The target is a mean nearest-neighbour distance of 1.795 Å ± 0.002 Å for SiO2 (rutile). The required biaxial strain in the (110) plane is found from PET-OMat-S runs in UPET. Calculations are available only at 0, +1, +2 and +3 %.

The run at 0 % returns 1.774 Å. The current value is too low, and stretching a crystal usually moves its atoms apart. The search therefore moves to +2 %, with 1.796 Å. This is within tolerance, and the search ends. An exact 1.795 Å would follow at about +1.91 %, interpolated between runs.